The goal is a density of 5.565 g/cm³ for GaSb (zinc blende), within 0.010 g/cm³. We vary the biaxial strain in the (001) plane and calculate with PBEsol in Quantum ESPRESSO. Calculations are available only at -2.4, -1.2, 0, +1.2 and +2.4 %.

The first run, at +1.2 %, gives 5.503 g/cm³. The current result is too low. It is known that stretching a crystal usually lowers its density. The search therefore moves to 0 %, which gives 5.572 g/cm³.

This value is close enough to 5.565 g/cm³. The search is complete after two runs. An interpolation between the runs places exactly 5.565 g/cm³ at about +0.12 %.